### Biaxial strain in the (001) plane and the mean nearest-neighbour distance of ZrO2 (P4_2/nmc)

MACE-MPA-0 calculations in MACE 0.3.16 locate the biaxial strain in the (001) plane that gives ZrO2 (P4_2/nmc) a mean nearest-neighbour distance of 2.0747 Å, within 0.0010 Å. We can run calculations only at -2.4, -1.6, -0.8 and 0 %.

Starting at 0 %, the result is 2.0911 Å.

The current result is too high, and stretching a crystal usually moves its atoms apart. The search therefore tries -1.6 % next and obtains 2.0749 Å. This lies within the tolerance around the target of 2.0747 Å, so the search stops after two runs.